We looked for a band gap of 1.99 eV, within 0.08 eV, among 12 crystals that contain selenium. One candidate at a time was calculated with RPBE in VASP. All structures were first relaxed with r2SCAN, a method other than the one used here.

Each candidate is listed below with its known mean atomic mass.

```
candidate              mean atomic mass (u)
Mg2ZnCdSe4 (P4/mmm)                    67.8
Cd2Hg2Te3Se (R3m)                     136.0
CsK3Na4Se4 (P-43m)                     54.8
Zn2CdHg3Se3S3 (P31m)                   98.2
Ge3SnSe4 (C2/m)                        81.6
Mg3Zn2CdSe3S3 (P31m)                   54.1
InTlTeSe (Ima2)                       131.4
HgCdSe2 (P3m1)                        117.7
Ca3Zn2CdSe3S3 (P31m)                   58.0
Zn2CdSn3Se3S3 (P31m)                   77.7
CsNaSe (half-Heusler)                  78.3
GaInTeSe (Ima2)                        97.8
```

In earlier results for crystals that contain selenium, crystals whose mean atomic mass is higher mostly have a smaller band gap. We rely on this trend when selecting candidates.

1. The first calculation, for Mg2ZnCdSe4, gave 0.00 eV.
2. To raise the result, the next candidate needed a lower mean atomic mass. Mg3Zn2CdSe3S3, with 54.1 u, gave 1.98 eV.

It is therefore the crystal that was looked for. The search required two runs.